Our question is at what biaxial strain in the (001) plane the volume per atom of PbS (rock salt) reaches 26.34 Å³, allowing a tolerance of 0.10 Å³. To answer it, we run calculations with r2SCAN in VASP. Only -1.5, 0, +1.5 and +3 % are available as settings for the runs, and any answer must be chosen from among them.

A first run at 0 % gives us 26.66 Å³.

Because the current value is too high, we need to push it the other way. Here a basic physical fact helps: stretching a crystal usually gives it more volume. Following it, we choose −1.5 % and obtain 25.97 Å³. The target 26.34 Å³ lies between the results for −1.5 % and 0 %, which are neighbouring settings, yet neither result falls within the tolerance. The closer of the two is 0 %, with 26.66 Å³. A straight line between the two results would reach the target at about −0.7 %.